# Search among crystals of space group Pm that contain sulfur for a target band gap

Among 11 crystals of space group Pm that contain sulfur, one with a band gap of 1.56 eV, within 0.04 eV, was sought. Candidates were calculated one after another with HSE06+D3(BJ) in VASP. All structures were taken from prior relaxations with PBE+D3(BJ).

The mean atomic mass of each candidate was already known and is listed below.

| candidate | mean atomic mass (u) |
|---|---|
| In4Te3S | 109.3 |
| GaInSeS | 73.9 |
| Al3GaIn4Se4S4 | 65.9 |
| In4Te2SeS | 103.2 |
| Sb4Se3S3 | 82.0 |
| AlGa3In4Se4S4 | 71.2 |
| AlGaIn2Se2S2 | 68.6 |
| Bi2Sb2Te2Se3S | 118.6 |
| AlInSeS | 63.2 |
| In4TeSe2S | 97.1 |
| In4Se3S | 91.0 |

For crystals of space group Pm that contain sulfur, earlier results indicated that the band gap was mostly smaller when the mean atomic mass was higher. Candidates were picked on that basis.

The first calculation, for AlGa3In4Se4S4, returned 1.62 eV.

Above target, so the search moved to a higher mean atomic mass: GaInSeS (73.9 u) gave 1.55 eV.

With this result inside the tolerance, the crystal was identified and no further candidates were examined. The search used two runs.